Screening crystals that contain iron for a wanted net spin moment per atom

The question here is which of 14 crystals that contain iron has a net spin moment per atom of 1.17 μB, within 0.07 μB. We calculate the net spin moment per atom for one candidate at a time with PBEsol in GPAW 26.7.0. The table below lists the density of states near the Fermi level for each candidate, as found in earlier calculations.

```
candidate	structure	DOS within 0.2 eV of the Fermi level (states/eV per atom)
CrFeCoAg	F-43m	1.609
AlFeNi3Pd3	P-4m2	0.747
Fe2Ni5Pt	Cmmm	0.766
Fe5Co3Pd2	P4/mmm	0.802
LiTlFe2	P6_3/mmc	0.851
FeCoNi2	F-43m	1.094
Fe2Co3Ni3	Fmmm	0.839
Fe4Co3Ni	Cmmm	0.996
FePb2	rutile	0.975
MnFeCo3Pd3	P4mm	1.016
FeCo3	P4/mmm	1.072
Fe2PtRhB4	Pm	0.565
MnFe2Co5Pt2	P4mm	0.960
Fe2CoNi2Pd3	Amm2	0.681
```

Among crystals that contain iron, a higher density of states near the Fermi level has mostly gone together with a larger net spin moment per atom in earlier results, which helps guide the choice here.

Our first calculation is for MnFeCo3Pd3. The result is 1.49 μB. The result is above the target, so we move to a lower density of states near the Fermi level and try LiTlFe2, at 0.851 states/eV per atom. It gives 1.18 μB. This is close enough to the target of 1.17 μB, so the search ends with this crystal after two runs.